This entry searches for the share of Ge replaced by Si at which the mean nearest-neighbour distance of GeO2 (Pbcn) is 1.819 Å, allowing 0.005 Å. r2SCAN calculations in VASP supply the values. Runs are possible only at the following settings: 0, 25, 50, 75 and 100 %.

At 0 % the result is 1.869 Å.

The starting point was the extreme setting, and the value it produced was too high. Because no setting lies further out, the remaining candidates are all on one side. Running 25 % gives 1.821 Å.

The target of 1.819 Å is now met within the tolerance, so the search ends after two runs.